The task is to find the pressure at which Si2GeC (Cm) has a lattice parameter a of 12.68 Å, to within 0.02 Å. The calculations use PET-OMat-S in UPET. The data set covers the settings 0, 4, 8 and 16 GPa and no others.

The first run, at 0 GPa, gives 12.82 Å. Because pressure usually shortens the lattice parameters, a result that is too high tells us which side to search on. The next run uses 8 GPa and gives 12.56 Å.

The last two results, joined by a straight line, reach the target at about 4.3 GPa. Taking the nearest available setting, 4 GPa, gives 12.68 Å. This meets the target within the tolerance, and the search stops after three runs.